### Search among crystals that contain vanadium for a given maximum atomic spin moment

Among 11 crystals that contain vanadium, one with a maximum atomic spin moment of 1.19 μB (within 0.03 μB) is sought. Candidates are calculated one after the other with PBE+D3(BJ) in VASP. Values of mean nearest-neighbour distance known from earlier calculations are listed below for each candidate:

```
candidate  structure  mean nearest-neighbour distance (Å)
VBrClO          Imm2                                 2.13
VWTe2S2        P-6m2                                 2.55
V2TeSe3       Pmn2_1                                 2.51
ZrHfV2Te8       P2/m                                 2.78
NbVMo2S8       P-6m2                                 2.40
VSnSe4          C2/m                                 2.54
LaVSe4          P2/m                                 2.55
VPtTe2Se2         Pm                                 2.56
VReSe2S2       P-6m2                                 2.43
VBiTe2Se2       P2/m                                 2.63
TaVTe4          P2/m                                 2.72
```

Earlier results for crystals that contain vanadium indicate that those with a larger mean nearest-neighbour distance mostly have a larger maximum atomic spin moment, and the choice was guided by this.

For V2TeSe3, taken as the first candidate, 0.81 μB is obtained. This is too low, so a crystal with a larger mean nearest-neighbour distance is taken next: ZrHfV2Te8, with a mean nearest-neighbour distance of 2.78 Å. It gives 1.34 μB. From a straight line through the two most recent results, a mean nearest-neighbour distance of about 2.70 Å is expected to meet the target. TaVTe4, with 2.72 Å, is nearest among those left and yields 1.32 μB. This is too high, so a crystal with a smaller mean nearest-neighbour distance is taken next: VPtTe2Se2, with a mean nearest-neighbour distance of 2.56 Å. It gives 1.19 μB. The result lies within tolerance, so this is the crystal being searched for.